# Matching a target volume per atom within crystals that contain germanium

We search among 10 crystals that contain germanium for a crystal with a volume per atom of 15.06 Å³, within 0.20 Å³. We calculate the volume per atom for one candidate at a time with PBE+U in VASP. The following table gives the known mean atomic mass of each candidate.

| candidate | structure | mean atomic mass (u) |
|---|---|---|
| CoAg2Ge2O6 | Fdd2 | 46.90 |
| GdAu3Ge | P4/nmm | 164.16 |
| Ca3MnGe2O8 | C2/c | 32.03 |
| VCo4GeO8 | P1 | 34.81 |
| BaCo2Ge2O8 | P1 | 40.65 |
| EuRh6Si3Ge | P-6m2 | 84.21 |
| TmFeGe2O7 | C2/m | 43.82 |
| KCoGe2O6 | C2/c | 33.93 |
| Rb2Ni2Ge2O7 | P-31m | 41.97 |
| GdHg3Rh3Ge4 | P-6m2 | 123.48 |

We select candidates using earlier results for crystals that contain germanium, in which a higher mean atomic mass mostly accompanies a larger volume per atom.

1. For TmFeGe2O7, the first candidate, the calculation gives 12.71 Å³.
2. Since the result is too low, the next candidate has a higher mean atomic mass. CoAg2Ge2O6 (46.90 u) gives 15.04 Å³.

This crystal fulfils the criterion, which concludes the search.